Which of 11 crystals of space group P-3m1 has an elastic constant C11 of 312.9 GPa, within 10.0 GPa? The elastic constant C11 is calculated with PET-OMat-S in UPET 0.3.1, one candidate at a time. Below is the mean nearest-neighbour distance of each candidate, taken from earlier calculations.

| candidate | mean nearest-neighbour distance (Å) |
|---|---|
| Ni3RuSi2 | 2.37 |
| MgAu2C2 | 2.28 |
| TiPdTe4 | 2.75 |
| Zn2Al3 | 2.62 |
| Ni2Bi3 | 2.75 |
| MgPb2Te2Se | 3.06 |
| TiAl2Ni3 | 2.52 |
| FeNi5 | 2.48 |
| LuSc2N3 | 2.29 |
| Zr4Nb2C3N3 | 2.28 |
| Na2CoGeO4 | 2.03 |

Among crystals of space group P-3m1, a larger mean nearest-neighbour distance has mostly gone with a lower elastic constant C11 in earlier results. The search uses this to pick the next candidate.

1. First, Zr4Nb2C3N3 is calculated: 445.5 GPa.
2. Since the value is above the target, TiAl2Ni3 is chosen for its larger mean nearest-neighbour distance of 2.52 Å. Its result is 262.6 GPa.
3. A straight line through the last two results puts the target at a mean nearest-neighbour distance of about 2.45 Å. FeNi5 comes nearest among those left, at 2.48 Å, and gives 315.9 GPa.

This is the crystal that was looked for, and the search ends.